Calculations with PBEsol in Quantum ESPRESSO are used to identify which of 13 crystals of three elements reaches an effective electron mass of 0.51 mₑ, within 0.03 mₑ, by taking the candidates one at a time.

The table below lists, for each candidate, the band gap obtained in earlier calculations.

| candidate | structure | band gap (eV) |
|---|---|---|
| Rb3NaBr4 | Pm-3m | 3.81 |
| Li2PdS2 | Immm | 0.60 |
| KTlCl2 | P-3m1 | 3.54 |
| NaTaS3 | R3c | 0.79 |
| CaCdF4 | Cmmm | 4.40 |
| ScTaO4 | C2/m | 3.65 |
| GaInO3 | Pnma | 1.77 |
| Ga4As3P | Amm2 | 0.69 |
| YScO3 | P-3m1 | 3.55 |
| Cu2BrCl | Pmc2_1 | 0.52 |
| Rb4BrCl3 | Pm-3m | 4.66 |
| HfSi3C4 | R3m | 1.25 |
| CaGeN2 | R-3m | 0.77 |

Among crystals of three elements, a larger band gap has mostly gone together with a larger effective electron mass in earlier results, and the search uses this to decide which candidate to try.

The search begins with ScTaO4, which yields 0.93 mₑ. Since the value lies above the target, we turn to a crystal with a smaller band gap, namely HfSi3C4 with 1.25 eV, and obtain 0.72 mₑ. That result is too high, so a crystal with a smaller band gap comes next: Cu2BrCl, whose band gap is 0.52 eV. It gives 0.16 mₑ. From the last two points, a straight line reaches the target at a band gap of about 0.98 eV. We therefore calculate NaTaS3, whose band gap of 0.79 eV is closest, and obtain 0.50 mₑ. This is within the tolerance around the target of 0.51 mₑ, so the crystal sought has been found.